## Searching among crystals of space group R3c for a prescribed minimum direct gap

We search 10 crystals of space group R3c for one with a minimum direct gap of 3.156 eV to within 0.200 eV, computing each candidate in turn with G0W0@PBE in VASP 6.6.1. The crystal structures were relaxed beforehand with PBEsol. Each candidate's mean atomic mass, known in advance, is given in the table.

| candidate | mean atomic mass (u) |
|---|---|
| LiNbO3 | 30 |
| ScBiO3 | 60 |
| MgPbO3 | 56 |
| MgSiO3 | 20 |
| ZnGeO3 | 37 |
| GaInO3 | 47 |
| LiBiO3 | 53 |
| ScAlO3 | 24 |
| TiZnO3 | 32 |
| CdTiO3 | 42 |

Among crystals of space group R3c, previous calculations indicate that those with a higher mean atomic mass tend to have a smaller minimum direct gap. The search uses this trend. We start with CdTiO3, which gives 3.721 eV. To lower the result, the search moves to a higher mean atomic mass with LiBiO3 (53 u), which gives 1.760 eV. Linear estimation gives a mean atomic mass of about 45 u for the target. Among the candidates left, GaInO3 lies nearest at 47 u, and its result is 3.212 eV. The search concludes with this crystal, which matches the target.